# Finding the pressure at which RbBr (rock salt) has the required effective hole mass

The aim is to find the pressure at which the effective hole mass of RbBr (rock salt) comes to 1.01 mₑ, within 0.02 mₑ, using LDA calculations in PySCF 2.15.1. r2SCAN was used beforehand to relax the crystal structures. Calculations can be carried out only at the following settings: 0, 1, 2, 3 and 4 GPa.

A first run at 0 GPa yields 1.30 mₑ.

With the first run at the end of the available range and its result too high, all remaining candidates lie on one side. 1 GPa is tried next and gives 1.19 mₑ.

Next, a linear estimate through the last two runs gives about 2.6 GPa, so the run is made at 3 GPa, the nearest available. It gives 1.05 mₑ.

Using a straight line through the last two runs, the estimate is about 3.6 GPa. The nearest setting, 4 GPa, yields 1.00 mₑ.

Here the result falls within the tolerance, which concludes the search.

For reference, the complete set of runs is collected here in the order they were made.

| pressure (GPa) | hole mass (mₑ) |
|---|---|
| 0 | 1.30 |
| 1 | 1.19 |
| 3 | 1.05 |
| 4 | 1.00 |